Which of 12 crystals of three elements has a density of 6.2 g/cm³, to within 0.2 g/cm³? To answer this, the density is calculated for individual candidates in turn, using PBEsol in SIESTA 5.4.2. For all candidates, the mean atomic mass is available in advance, as given in the following table.

| candidate | structure | mean atomic mass (u) |
|---|---|---|
| ZrZnSb2 | R3m | 100.03 |
| VWC | P3m1 | 82.26 |
| VGaSe4 | Cmmm | 72.76 |
| ScGaN2 | R-3m | 35.67 |
| MgZnO2 | Pm | 30.42 |
| BeCdO2 | Pmn2_1 | 38.36 |
| CoPt3Si8 | Cmmm | 72.40 |
| CdPbTe2 | R-3m | 143.70 |
| Cu3Ag3Sn2 | P-6m2 | 93.96 |
| Ag6SiSb | Pmm2 | 99.63 |
| Co4Si3Ge | R3 | 49.08 |
| Si3Ge7C2 | Cm | 51.39 |

Previous results for crystals of three elements suggest that a higher mean atomic mass is mostly accompanied by a higher density. The next candidate is chosen on this basis.

Starting with VWC, the calculation yields a density of 11.8 g/cm³. With the result too high, a candidate with a lower mean atomic mass is selected, namely ScGaN2 at 35.67 u. It yields 5.7 g/cm³. Drawing a straight line through the two most recent results gives a mean atomic mass of roughly 39.49 u. Among those left, BeCdO2 (38.36 u) is nearest and yields 6.2 g/cm³. This crystal matches the target of 6.2 g/cm³ within the tolerance. The search ends after three runs.